Exercise: at which share of S replaced by Te does the mean nearest-neighbour distance of TiSeS (single layer) reach 2.489 Å, within 0.007 Å? We answer this with PET-OMat-S calculations in UPET. Consider only 0, 33.3, 66.7 and 100 %, since runs at any other setting are not possible here.

We begin at 33.3 % and obtain 2.504 Å.

The first value lies above the target. A second run at 100 % is needed to find the direction, and it yields 2.631 Å.

Wrong direction. We try 0 % instead, which gives 2.471 Å.

The target 2.489 Å is bracketed by the adjacent settings 0 % and 33.3 %, but no setting gives a result within the tolerance. Of the two, 33.3 % is closer, at 2.504 Å. A linear estimate places the target at about 18 %.

The complete sequence of runs is summarized below.

```
share replaced (%),mean nearest-neighbour distance (Å)
33.3,2.504
100,2.631
0,2.471
```